# Cd3Br4F2 (I4/mmm): choice of biaxial strain in the (001) plane for a target band gap

At what biaxial strain in the (001) plane does the band gap of Cd3Br4F2 (I4/mmm) reach 1.630 eV, within 0.007 eV? Calculations with rev-vdW-DF2 in VASP 6.6.1 answer this. Structures were relaxed beforehand with PBEsol. Runs are available only at 0, +0.8, +1.6 and +2.4 %.

First run: 1.775 eV at 0 %.

The first run sat at the edge of the available settings. It came out too high. Settings on only one side are left to try. The run with +1.6 % gives 1.677 eV.

A straight line through the last two runs reaches the target at about +2.37 %. The nearest available setting is +2.4 %. It gives 1.628 eV.

The result meets the target within the tolerance. No further runs are needed.

The table below lists every run in chronological order.

| strain (%) | band gap (eV) |
|---|---|
| 0 | 1.775 |
| 1.6 | 1.677 |
| 2.4 | 1.628 |